**Finding the biaxial strain in the (11-20) plane at which CdSe (wurtzite) reaches a wanted density**

Problem: at which biaxial strain in the (11-20) plane does the density of CdSe (wurtzite) reach 5.376 g/cm³, within 0.008 g/cm³? I answer this with PBE calculations in the unnamed code. Runs are only possible at -1.6, -0.8, 0, +0.8 and +1.6 %.

Starting at 0 %, I get 5.340 g/cm³. -0.8 % is the next setting I try, because the value is too low and stretching a crystal usually lowers its density. It yields 5.381 g/cm³. I am now within the tolerance of the target and stop after two runs. Interpolating between the runs, I would expect exactly 5.376 g/cm³ at about -0.702 %.